## Determination of the pressure at which AlPb2BiO6 (Fm-3m) attains a specified band gap

The aim is a band gap of 0.30 eV (tolerance 0.02 eV) for AlPb2BiO6 (Fm-3m), to be reached by adjusting the pressure. All runs are carried out with SIESTA at the revPBE level. The crystal structures were relaxed beforehand with r2SCAN. The available settings are restricted to 0, 4, 8 and 12 GPa.

At 0 GPa, a value of 0.00 eV is obtained.

At the outermost setting used in the first run, the value came out too low, which leaves only the settings on one side. Of these, 8 GPa is taken next and gives 0.30 eV.

The result agrees with the target, 0.30 eV, to within the tolerance. The search is therefore stopped.